# Searching crystals of space group P-6m2 that contain chlorine for a chosen density of states near the Fermi level

This search runs through 8 crystals of space group P-6m2 that contain chlorine, one r2SCAN calculation in VASP at a time, until a density of states near the Fermi level of 0.561 states/eV per atom, within 0.006 states/eV per atom, turns up. Before these calculations, PBE+D3(BJ) relaxes the crystal structures.

We already know the mean atomic mass for all candidates. Here are the values.

```
candidate   mean atomic mass (u)
VWAs2Cl2                   75.92
NbPCl                      53.11
WMoP2Cl2                   68.77
TaSbP2Cl2                  72.59
CrWAs2Cl2                  76.10
RuWAs2Cl2                  84.28
TaSbAs2Cl2                 87.24
TaBi2SbCl2                131.93
```

Among crystals of space group P-6m2 that contain chlorine, a higher mean atomic mass mostly goes with a lower density of states near the Fermi level, according to earlier results. The search uses this to pick its next candidate.

First up is WMoP2Cl2, yielding 0.681 states/eV per atom. That is too high, so we pick a crystal with a higher mean atomic mass: TaSbAs2Cl2, with 87.24 u. It gives 0.488 states/eV per atom. A straight line through the last two results puts the target at a mean atomic mass of about 80.25 u. Of the remaining candidates, RuWAs2Cl2 comes nearest with 84.28 u, and it gives 0.427 states/eV per atom. RuWAs2Cl2 goes the wrong way, which shows that the mean atomic mass alone does not decide the outcome. We carry on. To raise the value, we try TaSbP2Cl2, with a mean atomic mass of 72.59 u, which is lower. It returns 0.563 states/eV per atom. This is the crystal the search is after, found after four runs.